## A target density of states near the Fermi level among films that contain yttrium

Calculations with PBEsol, run in the unnamed plane-wave code, are used here to find which of 14 films that contain yttrium has a density of states near the Fermi level of 2.13 states/eV per atom, within a tolerance of 0.08 states/eV per atom, testing one candidate at a time. The starting point is the mean nearest-neighbour distance of each candidate, which earlier calculations have already supplied:

```
candidate	crystal structure	film	mean nearest-neighbour distance (Å)
Y5AuTe4(001)	I4/m	9.1 Å	2.916
Th8Y2Al5(101)	–	11 Å, Y at the surface	3.016
Th3Y2N5(001)	–	13 Å, Y at the surface	2.360
LaYSe2(110)	–	8 Å, Y at the surface	2.871
AcLaY2(111)	–	9 Å, Y at the surface	3.546
YSc(001)	–	10 Å, Sc at the surface	3.255
YRu2Si2(100)	I4/mmm	6.2 Å	2.487
Th3Y(111)	Cu3Au type	8.6 Å	3.426
YCu(110)	CsCl type	14.5 Å	2.829
YNbN2(11-20)	P6_3/mmc	4.7 Å	2.055
Y4Ni3Si(001)	–	11 Å, Si at the surface	2.591
Y2BiO2(101)	I4/mmm	7.4 Å	2.365
Y3Ga3Au2Pt4(10-10)	–	11 Å, Au at the surface	2.680
Y2Al3SiSn(010)	Cm	8.2 Å	2.721
```

For films that contain yttrium, earlier results suggest a useful rule: where the mean nearest-neighbour distance is larger, the density of states near the Fermi level is mostly higher too. This helps decide which candidate to try.

The calculation for YCu(110), the first candidate, gives 0.75 states/eV per atom.

To bring the value up toward the target, we take AcLaY2(111), with a larger mean nearest-neighbour distance of 3.546 Å. Its result is 2.14 states/eV per atom.

That result lies within the tolerance, which makes this crystal the one being sought. The search ends after two runs.